The aim was to find the biaxial strain in the (100) plane that brings the band gap of HfTi3O8 (C222) to 2.303 eV, within 0.003 eV. The calculations used PBEsol in VASP 6.6.1. The accessible settings are restricted to -3, -1.5, 0, +1.5 and +3 %.

The initial run at 0 % resulted in 2.265 eV.

The result fell short of the target. A second run at +1.5 % was needed to see which way to move, and it gave 2.305 eV. This meets the tolerance. In total, the search required two runs.